**Choice of biaxial strain in the (0001) plane to reach a specified density for DyFeCo4 (P-6m2)**

For DyFeCo4 (P-6m2), the biaxial strain in the (0001) plane is sought at which the density equals 9.502 g/cm³ within 0.010 g/cm³. The search uses PBEsol as implemented in VASP. Calculations can be run only at the following settings: -1, -0.5, 0, +0.5 and +1 %.

The first run, at 0 %, gives 9.564 g/cm³. The value so far is too high. Since stretching a crystal usually lowers its density, the next setting lies on the side this indicates, and +1 % gives 9.455 g/cm³. Fitting a straight line to the last two results puts the target at roughly +0.57 %. The closest setting that can be used is +0.5 %, and it gives 9.508 g/cm³. The target is reached to within tolerance, and the search ends.